**Finding the isotropic strain that gives InP (zinc blende) the wanted width of the top valence band**

The question was at which isotropic strain the width of the top valence band of InP (zinc blende) reached 3.34 eV, within 0.02 eV. I answered it with calculations using r2SCAN in the unnamed code. Only the settings -3, -2.5, -2, -1.5, -1, -0.5 and 0 % were available for runs, so I could not check anything in between.

At -1.5 %, the first result was 3.10 eV. Too low, and one point was not enough to know the direction. A second run at -3 % gave 3.33 eV. That was within the tolerance of the target, so the search stopped there.